This search covers 10 crystals with the spinel structure. The goal is an elastic constant C11 of 41 GPa, within 5 GPa. Each candidate is calculated in turn with SevenNet-0 in SevenNet.

Each candidate has a known mean nearest-neighbour distance from previous calculations. The table shows these values.

```
candidate	mean nearest-neighbour distance (Å)
ZnAl2O4	1.9394
ZnIn2O4	2.1007
MgAl2S4	2.4296
In2FeO4	2.1167
CaRh2O4	2.1071
Ni2CuS4	2.2703
LiMn2Se4	2.5152
MgIn2O4	2.0996
ZnGa2O4	2.0087
Cr2NiS4	2.2390
```

The choice of candidate relies on earlier results for crystals with the spinel structure. In those results, the elastic constant C11 is mostly lower where the mean nearest-neighbour distance is larger.

The search starts with Ni2CuS4. The result is 139 GPa. This lies above the target. Next is LiMn2Se4, whose mean nearest-neighbour distance is larger, at 2.5152 Å. Its result is 44 GPa. The search is complete after two runs. This crystal meets the target.